Task: find the share of Pt replaced by Ag at which the volume per atom of Pt (fcc) reaches 16.16 Å³, within 0.10 Å³. We answer this with PET-MAD-S 1.6 calculations in UPET. Pick the setting from this list: 0, 25, 50, 75 and 100 %. Other values cannot be run.

Run 1 is at 75 %. We get 16.70 Å³. The value is too high. We do not yet know the direction. A second run at 100 % gives 17.46 Å³. From the last two runs, a straight line points to about 57 %. We use 50 %, the nearest available setting. The result is 16.18 Å³. That meets the target of 16.16 Å³. No more runs are needed.

Here are all the runs, listed in the order in which they were done.

```
share replaced (%)  volume per atom (Å³)
75                                 16.70
100                                17.46
50                                 16.18
```